## A survey of crystals that contain potassium for a prescribed linear thermal expansion coefficient at 300 K

Among 11 crystals that contain potassium, a crystal is sought with a linear thermal expansion coefficient at 300 K of 18.87 ×10⁻⁶/K, within a tolerance of 0.90 ×10⁻⁶/K. The linear thermal expansion coefficient at 300 K of each candidate is calculated in turn with PBEsol, using VASP.

Earlier calculations provide the Debye temperature for every candidate, as given in the following table.

```
candidate	structure	elastic Debye temperature (K)
K2NiCl4	P4/mmm	211.9
KYTe2	R-3m	202.0
K3La2YTe6	C2/m	184.2
K4Mg4SbP3	I4mm	305.6
RbKBr2	P4/mmm	152.6
KMgH3	cubic perovskite	616.8
K2Mg2SbP	Imma	264.3
KAuSe	Cmcm	117.8
K3Sb	P6_3/mmc	162.1
KAuTe	P6_3/mmc	169.6
KNa3Mg4Sb4	I4mm	226.6
```

The choice is guided by a trend in earlier results for crystals that contain potassium: those with a higher Debye temperature mostly show a smaller linear thermal expansion coefficient at 300 K. The search begins with KAuTe, whose linear thermal expansion coefficient at 300 K is calculated to be 26.51 ×10⁻⁶/K. To lower the result, the search moves to a higher Debye temperature, selecting K2Mg2SbP (264.3 K). The value obtained is 22.28 ×10⁻⁶/K. Drawing a straight line through the two most recent results, the target corresponds to a Debye temperature of approximately 340.6 K. The closest remaining candidate is K4Mg4SbP3, at 305.6 K, which gives 21.06 ×10⁻⁶/K. The result lies above the target. A candidate with a higher Debye temperature is therefore selected, namely KMgH3, at 616.8 K, and its calculation yields 18.77 ×10⁻⁶/K. With this value, the crystal meets the target of 18.87 ×10⁻⁶/K and the search is complete after four runs.